Which of 9 crystals of space group I-4 that contain selenium has a bulk modulus of 46 GPa, within 2 GPa? The bulk modulus is calculated with r2SCAN in GPAW, one candidate at a time.

Values of formation energy from prior calculations are available for all candidates:

| candidate | formation energy (eV/atom) |
|---|---|
| NaGa2AgSe4 | −0.77 |
| Ga4Ge2SeS | −0.37 |
| In2CdSe4 | −0.74 |
| AlCdCuHgSe4 | −0.64 |
| AlCuHg2Se4 | −0.52 |
| Al4SeC2S | −0.67 |
| In4SeC2S | 0.00 |
| Ga4SiGeSe2 | −0.33 |
| NaAl2AgSe4 | −0.97 |

Within crystals of space group I-4 that contain selenium, earlier data show that crystals with a higher formation energy mostly also have a higher bulk modulus. This is used to direct the search.

The calculation for Ga4SiGeSe2, the first candidate, gives a bulk modulus of 64 GPa. The value lies above the target. The next candidate has a lower formation energy: AlCuHg2Se4, at −0.52 eV/atom, which gives 59 GPa. The result exceeds the target, so the search turns to a lower formation energy. With AlCdCuHgSe4, whose formation energy is −0.64 eV/atom, the value is 60 GPa. Against the rule of thumb, AlCdCuHgSe4 lies further from the target. Other factors besides the formation energy evidently play a part, and the search goes on. Since the result is too high, NaGa2AgSe4 is chosen next for its lower formation energy of −0.77 eV/atom. The result is 45 GPa. With the target at 46 GPa, this result is close enough, and the search concludes with this crystal.